We have 14 crystals of three elements. We want one with a mean nearest-neighbour distance of 2.89 Å, give or take 0.05 Å. Each candidate is calculated separately with revPBE+D3(BJ) in CP2K.

We already know the mean atomic mass of each candidate. They are shown in the table below.

```
candidate        mean atomic mass (u)
AlInO3 (R3c)                     38.0
Ga2SbP (Cm)                      73.0
Zn2As2O7 (C2/m)                  35.7
MgZnO2 (P4/mmm)                  30.4
Al2AsN (P-4m2)                   35.7
Cd2SeS (P-4m2)                   84.0
Ba3PbO (Pm-3m)                  127.0
AlInS3 (Cm)                      47.6
AlInO3 (R32)                     38.0
LiHF2 (R-3m)                     11.5
Mg2As2O7 (C2/m)                  28.2
ZnSnN2 (P3m1)                    53.0
BiSbTe3 (R3m)                   142.7
KNO2 (Cm)                        21.3
```

We can use earlier results for crystals of three elements. In these, a higher mean atomic mass usually comes with a larger mean nearest-neighbour distance. So the mean atomic mass helps us choose.

First we calculate Ga2SbP. The result is 2.43 Å. The result is below what we want. We turn to Ba3PbO, which has a higher mean atomic mass of 127.0 u. Its calculation gives 2.99 Å. The result is above what we want. We turn to Cd2SeS, which has a lower mean atomic mass of 84.0 u. Its calculation gives 2.57 Å. This search ends without finding the wanted crystal. The results so far narrow the mean atomic mass down to a range. The search rule narrows it in the same way. That range runs from 84.0 u to 127.0 u. No untried candidate has a mean atomic mass inside it. The closest we came was Ba3PbO, at 2.99 Å.